A worked example: setting the strain normal to the plane of CuPd3 (Cmmm) through the biaxial strain in the (001) plane

We wish to determine the biaxial strain in the (001) plane that brings the strain normal to the plane of CuPd3 (Cmmm) to -1.252 %, to within 0.200 %. The calculations are made in GPAW 26.7.0 with PBEsol. In the present case, a calculation can be run at -1.6, -0.8, +0.8 and +1.6 % only.

The first run, at -0.8 %, gives 0.808 %. Our result is too high, and we use what is known to decide the next step. As a crystal that is stretched in a plane usually gets thinner across it, the appropriate setting is +1.6 %. With it we obtain -1.298 %. Since this value is close enough to the target of -1.252 %, the search is complete. It took two runs.